Target: a mean nearest-neighbour distance of 2.0672 Å, within 0.0020 Å, for Ga2InAsN2 (P3m1). Setting varied: biaxial strain in the (11-20) plane. Method: PET-MAD-S 1.6 in UPET 0.3.1. Calculations are available only at -3, -2, -1 and 0 %.

A first calculation at 0 % returns 2.0975 Å.

So far the result is too high. Because stretching a crystal usually moves its atoms apart, the search moves to -1 %. The result there is 2.0809 Å.

By a linear estimate the target lies at about -1.8 %. The run at -2 %, the nearest setting, gives 2.0671 Å.

This matches the target within the tolerance. The search ends here, after three runs.